# Tuning the volume per atom of MoSnO5 (P2_1/m) by biaxial strain in the (001) plane

For MoSnO5 (P2_1/m), the question was at which biaxial strain in the (001) plane its volume per atom would equal 12.548 Å³, to within 0.020 Å³. Runs with rev-vdW-DF2 in VASP 6.6.1 were made to answer it. The calculations were restricted to the settings -0.8, 0, +0.8 and +1.6 %, and no other values were accessible.

The first run, at 0 %, gave 12.653 Å³.

Because stretching a crystal usually gives it more volume, and the value obtained so far was too high, the appropriate next setting was -0.8 %. It gave 12.558 Å³. The result lay within the tolerance of the target, so the search for 12.548 Å³ was complete after two runs.